The task is to find which of 9 crystals that contain gallium has a maximum zone-centre phonon frequency without LO shift of 268.9 cm⁻¹, within 20.0 cm⁻¹. Single-candidate runs with PBEsol in the unnamed plane-wave code are used. The bulk modulus of each candidate, known from earlier calculations, is listed below.

```
candidate,structure,bulk modulus (GPa)
GaIn2N3,Imm2,149.6
Ga4SiSnO10,Amm2,188.3
LaGa3Pt,I4mm,99.4
Ga2AgAsSe2,I-4m2,62.3
Al2GaN3,Cmc2_1,197.0
SrGa2Ir3,P6/mmm,168.0
AlGa2InO6,P-3m1,198.1
GaRh5P,P4/mmm,245.5
AgGaS2,I-42d,72.5
```

In earlier results for crystals that contain gallium, bulk modulus and maximum zone-centre phonon frequency without LO shift mostly rise together, with a higher bulk modulus corresponding to a higher maximum zone-centre phonon frequency without LO shift. Candidates are chosen accordingly.

1. The search begins with Al2GaN3, for which the calculated maximum zone-centre phonon frequency without LO shift is 785.0 cm⁻¹.
2. The value is above the target. The next candidate, Ga2AgAsSe2, has a lower bulk modulus (62.3 GPa) and gives 265.1 cm⁻¹.

This crystal satisfies the tolerance for the target value 268.9 cm⁻¹, which ends the search after two runs.